A target Young's modulus among crystals that contain lithium

Among 10 crystals that contain lithium, we looked for one with a Young's modulus of 137.89 GPa, allowing 4.00 GPa, and evaluated the candidates one by one with PET-MAD-S 1.6 in UPET. For each candidate the volume per atom is already known from earlier calculations:

\begin{tabular}{lrr}
\hline
candidate & structure & volume per atom (Å³) \\
\hline
Li7Ag2N3 & R-3m & 11.6 \\
Li2InPb & I4/mmm & 20.8 \\
Cs2LiGaH4F2 & C2/m & 16.7 \\
NaLiTa2O4 & P-3m1 & 10.2 \\
Li2ZnGeTe2Se2 & P1 & 26.5 \\
LiI & rock salt & 26.8 \\
LiInPtSn & F-43m & 18.0 \\
Li8GeO6 & P6\_3cm & 9.2 \\
LiSbTe2 & R-3m & 28.3 \\
Li3Mg5 & Im-3m & 20.8 \\
\hline
\end{tabular}

Earlier results for crystals that contain lithium show that those with a larger volume per atom mostly have a lower Young's modulus, which guides the choice among these candidates.

The search began with LiI, with a result of 36.48 GPa.

Since the result is too low, we chose Cs2LiGaH4F2, whose volume per atom is smaller at 16.7 Å³, and obtained 30.18 GPa.

With Cs2LiGaH4F2 the value moved the wrong way, so the volume per atom is not the only factor at work, and we carried on with the remaining candidates. Since the result is too low, we chose Li8GeO6, whose volume per atom is smaller at 9.2 Å³, and obtained 137.39 GPa.

With this the target of 137.89 GPa is met within the tolerance, and this crystal is the answer.